We determine the share of W replaced by Ta at which WSiGe (Cm) has a formation energy of −0.1723 eV/atom. The tolerance is 0.0070 eV/atom. Calculations use MACE-MPA-0 as implemented in MACE 0.3.16. Calculations are available only at 0, 25, 50, 75 and 100 %.

At 0 %, the first calculation yields −0.1347 eV/atom.

Starting from the end of the range gives a value that exceeds the target. All remaining settings lie on one side. The next choice is 50 %, giving −0.2039 eV/atom.

We draw a straight line through the last two results. It reaches the target at about 27 %. At 25 %, the nearest option, we obtain −0.1685 eV/atom.

This is within the tolerance, so no further run is needed.